This page tracks a search: what biaxial strain in the (010) plane brings the in-plane stress of Si7Ge (C2/m) to −2.126 GPa, to within 0.300 GPa? The calculations use PBEsol in GPAW. We can run the calculations only at -1.5, -0.75, +0.75 and +1.5 %.

The first run, at +0.75 %, gives 1.477 GPa. So far the result is too high. We know that more stretching needs more tensile stress, so the next run uses −0.75 % and gives −1.520 GPa. We keep going the same way and try −1.5 %, which gives −3.072 GPa. No setting reaches −2.126 GPa within the tolerance. The target lies between the results for −1.5 % and −0.75 %, but neither comes close enough. The closest is −0.75 %, with −1.520 GPa. A straight line between the two results reaches −2.126 GPa at about −1.04 %.